In this section I look among 12 crystals of space group Cm for one whose band gap is 0.417 eV, to within 0.100 eV. Each candidate was calculated in turn with r2SCAN+rVV10, using the unnamed code. I did not relax the structures with the method used for the properties but beforehand, with PBE.

The following table shows the mean atomic mass for each candidate, known in advance.

| candidate | mean atomic mass (u) |
|---|---|
| TaNb3Bi2As2 | 128.4 |
| ScZn2Al3O8 | 27.5 |
| MnZnS2 | 46.1 |
| Fe2CoNi | 57.3 |
| Ge4SeS3 | 58.2 |
| Zn2Al3GaO8 | 29.2 |
| Al2Ga3In3N8 | 45.0 |
| MgSnBi2O6 | 65.7 |
| TaNb3Sb2As2 | 106.6 |
| TaNb3As2P2 | 83.9 |
| ZnSnBi2O6 | 69.8 |
| MnHgSe2 | 103.4 |

To choose among the candidates, I rely on a trend seen in earlier results for crystals of space group Cm: where the mean atomic mass is higher, the band gap is mostly smaller.

The search starts with MgSnBi2O6. Its band gap is 3.148 eV.

Too high. The next choice is therefore TaNb3Bi2As2, with a higher mean atomic mass of 128.4 u. Its result is 0.000 eV.

As the value is too low, I went on to TaNb3Sb2As2, whose mean atomic mass of 106.6 u is lower. The calculation gives 0.000 eV.

Too low. The next choice is therefore MnHgSe2, with a lower mean atomic mass of 103.4 u. Its result is 0.439 eV.

That matches the target of 0.417 eV, and the search among the crystals is complete.